# Finding a desired surface energy among films that contain sulfur

Target: a surface energy of 1.007 J/m², within 0.010 J/m². Candidates: 13 films that contain sulfur. Method: Stillinger-Weber in LAMMPS, one candidate per run. For each candidate, the mean nearest-neighbour distance is known from earlier calculations. The values are as follows.

| candidate | crystal structure | film | mean nearest-neighbour distance (Å) |
|---|---|---|---|
| Zn2Cd3S5(010) | Cm | 7.9 Å | 2.4146 |
| Zn5Te2SeS2(010) | Imm2 | 8.2 Å | 2.4583 |
| Zn3Cd3TeSe3S2(10-10) | P31m | 6.3 Å | 2.4615 |
| Cd3TeSeS(010) | Imm2 | 8.8 Å | 2.6094 |
| Zn3SeS2(100) | Imm2 | 9.6 Å | 2.3733 |
| Cd5SeS4(11-20) | R3m | 8.5 Å | 2.5343 |
| Zn5Se2S3(11-20) | R3m | 7.7 Å | 2.3692 |
| CdZnS2(11-20) | R3m | 7.9 Å | 2.3861 |
| Hg3SeS2(010) | Cm | 6.3 Å | 2.5535 |
| Cd4HgS5(11-20) | R3m | 8.4 Å | 2.5276 |
| Cd6TeSe2S3(10-10) | P31m | 13.0 Å | 2.5633 |
| Zn3Te2S(100) | I-4m2 | 6.3 Å | 2.5035 |
| CdHgS2(11-20) | P3m1 | 8.3 Å | 2.5293 |

Among films that contain sulfur, those with a larger mean nearest-neighbour distance mostly have a lower surface energy, according to earlier results. The search uses this trend. First, Zn3Te2S(100): the surface energy is 0.810 J/m². Since this is too low, a crystal with a smaller mean nearest-neighbour distance is taken next: Zn3SeS2(100), with a mean nearest-neighbour distance of 2.3733 Å, which gives 1.084 J/m². A straight line gives about 2.4099 Å for the mean nearest-neighbour distance. Among the remaining crystals, Zn2Cd3S5(010) (2.4146 Å) is nearest. The result is 1.002 J/m². This crystal is the one sought, and the search stops.